This section searches 14 crystals of space group P2 for one with a Debye temperature of 427 K, to within 10 K. Candidates are calculated one at a time with SevenNet-l3i5 in SevenNet.

Earlier calculations provide the volume per atom of each candidate, and the table below summarises them.

| candidate | volume per atom (Å³) |
|---|---|
| HfSi2GeO8 | 10.6 |
| ScTa2AlO8 | 11.2 |
| ZrHfTiGeO8 | 12.9 |
| SnSiO4 | 15.9 |
| LaYNb2O8 | 13.4 |
| TiTaNbSi6 | 14.6 |
| LaLuTa2O8 | 13.3 |
| Sc2TaNbO8 | 12.0 |
| ZrHfSiGeO8 | 10.4 |
| Li6SbAsO8 | 9.3 |
| CrCo2WO8 | 9.8 |
| Hf2TiRuO8 | 11.5 |
| HfNbSi2O8 | 11.1 |
| TiSiO4 | 17.0 |

For crystals of space group P2, it is known from earlier results that the volume per atom and the Debye temperature mostly move in opposite directions: those with a larger volume per atom tend to have a lower Debye temperature. This served as a guide in choosing. For HfNbSi2O8, the first candidate, the Debye temperature is 452 K. The value exceeds the target, and the search therefore moves to a larger volume per atom. For Hf2TiRuO8, with a volume per atom of 11.5 Å³, the result is 421 K. The result agrees with the target of 427 K within the tolerance, and the search among the crystals ends here.